Which biaxial strain in the (110) plane gives the wanted mean nearest-neighbour distance for NaLiMn4S8 (F-43m)

I look for the biaxial strain in the (110) plane that gives NaLiMn4S8 (F-43m) a mean nearest-neighbour distance of 2.3259 Å, within 0.0006 Å. Method: PBEsol, run in VASP 6.6.1. I can only run the calculation at -1, -0.5, 0, +0.5 and +1 %.

Starting point 0 %. Result: 2.3356 Å. So far the result is too high. I know that stretching a crystal usually moves its atoms apart. That points to -0.5 %, and there I got 2.3308 Å. From a straight line through the last two runs: about -1.01 %. Next run at -1 %, the closest I can use. Result: 2.3262 Å. That meets the target of 2.3259 Å, and I end the search.